Screening crystals that contain lithium for a target effective hole mass

This entry searches 8 crystals that contain lithium for one with an effective hole mass of 0.90 mₑ, within 0.08 mₑ. Each candidate is calculated in turn with RPBE in SIESTA. Before these calculations, all structures had been relaxed with PBE. The table below lists the band gap of each candidate, taken from earlier calculations.

```
candidate     structure  band gap (eV)
Li4ZrS3O         Cmc2_1           2.63
NaLiTaNbO6           R3           3.16
Li2TiWO6             R3           2.90
Li4SnS3O         Cmc2_1           1.80
Li4TiS3O         Cmc2_1           1.81
LiTa2AgO6          Cmmm           1.66
Na3Li2Ag3Se4         Cm           0.54
NaLiNb2O6            R3           3.17
```

In earlier results for crystals that contain lithium, the ones with a larger band gap mostly had a larger effective hole mass as well. This serves as a guide for the search. Starting with Li4TiS3O, the calculation gives 1.08 mₑ. Too high. Moving to a smaller band gap, the next choice is LiTa2AgO6 (1.66 eV), which yields 0.93 mₑ. That matches 0.90 mₑ within the tolerance, so this crystal is the one sought, found after two runs.